Adjusting shear strain between [1-100] and [11-20] to reach a target band gap in Ba2LaSbO6 (R-3)

The aim is to find the shear strain between [1-100] and [11-20] at which the band gap of Ba2LaSbO6 (R-3) reaches 3.94 eV, within 0.01 eV, using PBEsol calculations in VASP. For now, the runs are limited to the settings 0, +0.75, +1.5 and +2.25 %.

The first run, at +1.5 %, gives 4.02 eV. Since the value is too high and a single run gives no direction, +0.75 % is tried next, with a result of 4.05 eV.

The last change moved away from the target, and +2.25 %, on the opposite side, gives 3.94 eV. Here the result falls within the tolerance around the target 3.94 eV, and the search ends.

The table below lists every run described above, in the order in which it was made.

| strain (%) | band gap (eV) |
|---|---|
| 1.5 | 4.02 |
| 0.75 | 4.05 |
| 2.25 | 3.94 |